This section determines which pressure brings the band gap of H9C11O (P-1) to 1.898 eV within 0.004 eV, using rVV10 in the unnamed plane-wave code. Calculations are available only at 0, 1, 2, 3 and 4 GPa.

A first calculation at 0 GPa yields 1.965 eV. A value that is too high at the extreme setting of the range leaves only one direction open. The search continued with 1 GPa and obtained 1.910 eV. Moving further in the same direction, to 2 GPa, gives 1.899 eV. The value falls within the tolerance, which ends the search after three runs.